Search over 11 crystals that contain bismuth for a band gap of 0.45 eV, within 0.07 eV. Method: vdW-DF-C09. Program: SIESTA. One candidate per run. Before these calculations, all structures had been relaxed with rev-vdW-DF2. The table lists the mean atomic mass of all candidates, known beforehand.

\begin{tabular}{lrr}
\hline
candidate & structure & mean atomic mass (u) \\
\hline
Sr2TaBiO6 & Pmm2 & 66 \\
Ga2BiCl & P-6m2 & 96 \\
MnBiTe3 & C2/m & 129 \\
Ba2TaBiO6 & Pmm2 & 76 \\
SnBi4Te7 & P-3m1 & 154 \\
AlFeBi2O6 & Pmm2 & 60 \\
Ca2TaBiO6 & Pmm2 & 57 \\
GeBi2Te3Se & R3m & 136 \\
GeSnBi4Te8 & C2/m & 146 \\
GeBi2Te4 & R3m & 143 \\
BiFeO3 & P4mm & 63 \\
\hline
\end{tabular}

For crystals that contain bismuth, earlier results indicate that the band gap is mostly smaller where the mean atomic mass is higher. The search uses this to decide which candidate to try.

Run 1 is Ba2TaBiO6. Its band gap comes out as 1.84 eV. The result is above the target. SnBi4Te7 has a higher mean atomic mass (154 u) and is tried next. It gives 0.36 eV. By a straight line through the two latest results, the target lies near a mean atomic mass of 149 u. GeSnBi4Te8 is closest among the rest, at 146 u, and gives 0.43 eV. That matches 0.45 eV. Search done after three runs.